The question is which pressure gives SiC (zinc blende) a volume per atom of 9.72 Å³, to within 0.03 Å³, and it is answered by PET-MAD-S 1.6 calculations in UPET. Here the available settings are 0, 5, 10 and 15 GPa, and results exist for no others.

At 0 GPa, the first run gives a value of 10.35 Å³.
We know that pressure lowers the volume per atom. With the value so far too high, this tells us to continue with 10 GPa, and that run yields 9.89 Å³.
The linear estimate from the last two runs is about 13.7 GPa, so the next run is at the nearest available setting, 15 GPa. It gives 9.70 Å³.
That is close enough to the target, and the search is complete after three runs.